Selecting from crystals of space group F-43m by Fermi velocity

Among 15 crystals of space group F-43m, we look for one with a Fermi velocity of 10.550 ×10⁵ m/s within 0.400 ×10⁵ m/s. PBEsol calculations in GPAW handle one candidate after the other.

Earlier calculations give the volume per atom of each candidate, listed below.

<table>
<tr><th>candidate</th><th>volume per atom (Å³)</th></tr>
<tr><td>CaLiTl2</td><td>24.71</td></tr>
<tr><td>AgAu2Bi</td><td>19.97</td></tr>
<tr><td>Li2InCd</td><td>18.37</td></tr>
<tr><td>Ag2HgGe</td><td>18.52</td></tr>
<tr><td>CoCuAgSn</td><td>14.69</td></tr>
<tr><td>Mn2PdPt</td><td>14.32</td></tr>
<tr><td>MnNiRhSi</td><td>12.23</td></tr>
<tr><td>InNiAgAu</td><td>16.03</td></tr>
<tr><td>CrFeCoAg</td><td>13.18</td></tr>
<tr><td>AlAgPtRu</td><td>14.62</td></tr>
<tr><td>LuYAuOs</td><td>19.91</td></tr>
<tr><td>Zn2HgSn</td><td>20.21</td></tr>
<tr><td>TiAgRhRu</td><td>14.66</td></tr>
<tr><td>LiMgAuSn</td><td>18.01</td></tr>
<tr><td>MnNiRhGe</td><td>12.77</td></tr>
</table>

Among crystals of space group F-43m, a larger volume per atom mostly goes with a higher Fermi velocity, according to earlier results. The search uses this to pick candidates.

Zn2HgSn comes first and gives a Fermi velocity of 11.366 ×10⁵ m/s.

The result exceeds the target. We pick LuYAuOs, with a smaller volume per atom of 19.91 Å³, and obtain 6.741 ×10⁵ m/s.

The result falls short of the target. We pick AgAu2Bi, with a larger volume per atom of 19.97 Å³, and obtain 9.940 ×10⁵ m/s.

The results so far and the search rule suggest that the wanted crystal should have a volume per atom between 19.97 Å³ and 20.21 Å³. No untried candidate falls in this range, so the search stops here. Across three runs, the closest value is 9.940 ×10⁵ m/s, for AgAu2Bi.